**Finding the pressure that gives RbAsF6 (R-3) its target lattice parameter a**

At which pressure does the lattice parameter a of RbAsF6 (R-3) come to 5.336 Å, within 0.030 Å? We answer this with PBE runs in VASP. The setup allows runs at 0, 3, 6 and 12 GPa and at no other settings.

At 0 GPa the calculation returns 5.663 Å. So far the value is too high, and pressure usually shortens the lattice parameters. This points to 6 GPa as the next setting. It gives 5.205 Å. A straight line through the last two runs reaches the target at about 4.3 GPa. The nearest available setting is 3 GPa, and it gives 5.333 Å. The result falls within the tolerance, and the search ends.